Using PBEsol in VASP, runs at several settings of share of Rh replaced by Cu are made until the lattice parameter a of Rh (fcc) lies within 0.01 Å of 3.78 Å. At settings other than 0, 25, 50, 75 and 100 %, no runs are possible.

A first calculation at 25 % yields 3.74 Å. That is too low, and one run alone does not show which way to go, so a second run is made at 50 %. It gives 3.69 Å. By a linear estimate from the last two runs, the target lies near 5 %. The closest setting available, 0 %, gives 3.78 Å. The search therefore ends here, after three runs, with a result close enough to 3.78 Å.